Finding the biaxial strain in the (0001) plane at which Al2PN (P3m1) reaches a target density

The task is to bring the density of Al2PN (P3m1) to 2.711 g/cm³, within 0.005 g/cm³, by changing the biaxial strain in the (0001) plane. Each run is an r2SCAN calculation in the unnamed plane-wave code. Only a fixed set of settings can be used. These are -0.75, 0, +0.75 and +1.5 %.

The first run, at -0.75 %, gives 2.771 g/cm³.

So far the result is too high. Because stretching a crystal usually lowers its density, the next setting is +0.75 %. It gives 2.708 g/cm³.

That is within the tolerance, so the search stops here.

An interpolation between the runs puts exactly 2.711 g/cm³ at about +0.679 %.